# Setting the Fermi velocity of TiCu (P4/nmm) through the pressure

For TiCu (P4/nmm), we look for the pressure giving a Fermi velocity of 3.952 ×10⁵ m/s, accepting results within 0.008 ×10⁵ m/s. The calculations use PBE in Elk. Runs are possible at 0, 1.5, 3 and 6 GPa and at no other setting.

The first run, at 0 GPa, gives 3.788 ×10⁵ m/s. With the first run at the limit of the range giving too low a value, the remaining settings all lie on one side of it. Of these, 1.5 GPa is taken next. The result is 3.830 ×10⁵ m/s.

Drawing a straight line through the two most recent points suggests about 5.9 GPa. The closest setting that can be used is 6 GPa, yielding 3.948 ×10⁵ m/s. This meets the target of 3.952 ×10⁵ m/s within the tolerance, which concludes the search.